We search 9 crystals that contain indium for one with a band gap of 2.37 eV, within 0.10 eV. Each candidate is calculated separately with HSE06@PBE in GPAW. Before the calculations, the structures were relaxed with r2SCAN.

Known values of the mean atomic mass for the candidates:

\begin{tabular}{lrr}
\hline
candidate & structure & mean atomic mass (u) \\
\hline
Ga3InAsP3 & Cm & 61 \\
Cs2InAgCl2F4 & I4/mmm & 64 \\
Al3In2BN6 & Cm & 34 \\
AlIn2SbP2 & Imm2 & 73 \\
AlInSe3 & Cm & 76 \\
Al2GaInP4 & Pm & 45 \\
In2CdTe4 & P1 & 122 \\
GaInS3 & R3c & 56 \\
AlInPO5 & P1 & 32 \\
\hline
\end{tabular}

Earlier results show a trend for crystals that contain indium. A higher mean atomic mass usually comes with a smaller band gap. We choose candidates with this in mind.

The first candidate is GaInS3. Its band gap comes out as 1.15 eV. Too low. Next is AlInPO5, whose mean atomic mass is lower, at 32 u. The result is 4.11 eV. The linear estimate is a mean atomic mass of about 46 u. The closest remaining candidate is Al2GaInP4, at 45 u, which gives 2.25 eV. A straight line through the last two results puts the target at a mean atomic mass of about 44 u. Of the remaining crystals, Al3In2BN6 comes nearest (34 u). It gives 2.73 eV. Across four runs, the search did not reach its goal. The data and the guiding rule place the wanted mean atomic mass between 34 u and 45 u. There is no untried candidate in that interval. The nearest value was 2.25 eV, for Al2GaInP4.